Which biaxial strain in the (001) plane gives B3AsN2 (I-4m2) a minimum direct gap of 0.804 eV, within 0.010 eV? We answer this with WC calculations in FLEUR MaX-R8.1. All structures here are relaxed beforehand with PBEsol. The answer has to come from a fixed set of settings, because runs are possible only at -1.6, -0.8, 0, +0.8 and +1.6 %.

We start with 0 % and obtain 0.912 eV. The value lies above the target. A single run gives no direction, so we add a second run at +0.8 %, which gives 0.968 eV. We fit a straight line to the last two runs and read off about −1.54 %. The run at −1.6 %, nearest to that, gives 0.809 eV. The result matches 0.804 eV within the tolerance, which ends the search.